### Finding the share of P replaced by As for a target lattice parameter a in SnP (rock salt)

At which share of P replaced by As does the lattice parameter a of SnP (rock salt) come to 5.5673 Å? The answer is found by calculations with PBE+D3(BJ) in VASP 6.6.1. A deviation of up to 0.0100 Å is accepted. The available settings are limited to 0, 25, 50, 75 and 100 %.

The first run is at 50 %. It gives 5.6281 Å.
Since the value is too high, the setting has to change. Which way to change it is unknown after one run. The run at 75 % gives 5.6806 Å.
The linear estimate through the two latest points is 21 %. Rounded to an available setting, this is 25 %. The calculation there gives 5.5730 Å.
This value lies within the tolerance. The search is complete after three runs.